# Tuning the volume per atom of TiCoSb (half-Heusler) by biaxial strain in the (111) plane

To pin down the biaxial strain in the (111) plane at which TiCoSb (half-Heusler) had a volume per atom of 17.04 Å³, within 0.03 Å³, a series of PBE runs was made in CP2K. Only a fixed set of settings was available for the simulations: -3, -2, -1 and 0 %.

Starting at 0 %, the calculation returned 17.22 Å³. The value so far was too high. Since stretching a crystal usually gives it more volume, the next run used −2 %, which gave 16.84 Å³. The last two runs, joined by a straight line, pointed to roughly −0.9 %. At −1 %, the closest setting on offer, the result was 17.03 Å³. With that, the target of 17.04 Å³ was met, and the search stopped.